## Matching a wanted surface energy within a set of films that contain tin

The question is which of 10 films that contain tin has a surface energy of 0.6 J/m², within 0.1 J/m². We calculate the surface energy one candidate at a time, with PET-OMat-S in UPET 0.3.1.

For each candidate the mean nearest-neighbour distance is known from earlier calculations, and the values are as follows.

| candidate | crystal structure | film | mean nearest-neighbour distance (Å) |
|---|---|---|---|
| Sn2TeSe(11-20) | R-3m | 8.7 Å | 2.86 |
| ZnNiSn2(10-10) | P-3m1 | 3.6 Å | 2.56 |
| GeSnTe2(010) | Cm | 12.9 Å | 2.86 |
| Cu2Sn3(0001) | P6_3/mmc | 18.8 Å | 2.67 |
| HfTiNi2Sn2(110) | Pmn2_1 | 3.8 Å | 2.44 |
| SnSb(100) | I-4m2 | 6.1 Å | 3.13 |
| CrSnO4(100) | Cmmm | 13.0 Å | 1.94 |
| SnSe(001) | rock salt | 15.0 Å | 2.89 |
| TaSi2SnC2(11-20) | P3m1 | 4.7 Å | 2.00 |
| Si3SnC4(11-20) | P3m1 | 8.0 Å | 1.88 |

We are guided by earlier results for films that contain tin, in which those with a larger mean nearest-neighbour distance mostly show a lower surface energy.

We start with GeSnTe2(010), which gives 0.2 J/m². We are below the target, so we move to a smaller mean nearest-neighbour distance and take Cu2Sn3(0001) (2.67 Å). The result is 0.6 J/m². This is the crystal we were looking for, and the search ends here.